**Dependence of the strain normal to the plane of Si3Ge3N8 (P-6) on the biaxial strain in the (0001) plane**

I looked for the biaxial strain in the (0001) plane at which the strain normal to the plane of Si3Ge3N8 (P-6) reaches -0.762 %, within 0.090 %, by calculating it with SevenNet-l3i5 in SevenNet. Only -2, -1, +1 and +2 % can be used as settings.

A first run at -2 % results in 0.964 %. The value so far is too high. Since a crystal that is stretched in a plane usually gets thinner across it, I moved to +1 %, which gave -0.421 %. A linear estimate from the last two points gives about +1.7 %, so I chose the nearest available setting, +2 %. This yields -0.798 %. This falls within the tolerance, which ends the search after three runs.